The question here is at which strain along [0001] under uniaxial stress the volume per atom of Al4InP5 (R3m) reaches 22.422 Å³, within 0.009 Å³. Calculations with GFN1-xTB in tblite are used to answer it. Calculations can be run only at the following settings: -0.5, 0, +0.5 and +1 %.

Starting at 0 %, the calculation gives 22.475 Å³. The value so far is too high. Since stretching a crystal usually gives it more volume, the next run moves to -0.5 %, which gives 22.419 Å³. This meets the target: at -0.5 %, the value is 22.419 Å³. In total, two runs were needed. Interpolation between the runs puts the exact value of 22.422 Å³ at about -0.473 %.